### In search of the right biaxial strain in the (11-20) plane: the density of MgZnO2 (P3m1)

Using LDA in SIESTA 5.4.2, I looked for the biaxial strain in the (11-20) plane at which the density of MgZnO2 (P3m1) equals 4.356 g/cm³ to within 0.006 g/cm³. The settings available to me were limited to 0, +1, +2 and +3 %.

I started at 0 % and got 4.388 g/cm³.

So far the value was too high. It is well established that stretching a crystal usually lowers its density, so the next setting to try was +2 %, and it gave 4.314 g/cm³.

Drawing a straight line through the last two results, I expect the target near +0.9 %. I ran the closest available setting, +1 %, and got 4.352 g/cm³.

This falls within the tolerance, and I stopped there.